Using GPAW 26.7.0 with PBE, I searched for the thickness of a film with (001) faces at which the minimum direct gap of SiO2 (P4_12_12) comes to 3.759 eV, within 0.008 eV. The runs are limited to the following settings: 7.1, 8.8, 10.6 and 12.4 Å.

First run at 10.6 Å: 3.729 eV. That's too low, and one run doesn't show which way to go, so the next is at 8.8 Å. It gives 3.672 eV. The last step went the wrong way, so next is 12.4 Å, on the other side. It gives 3.758 eV. Good enough. The search ends here, after three runs in total.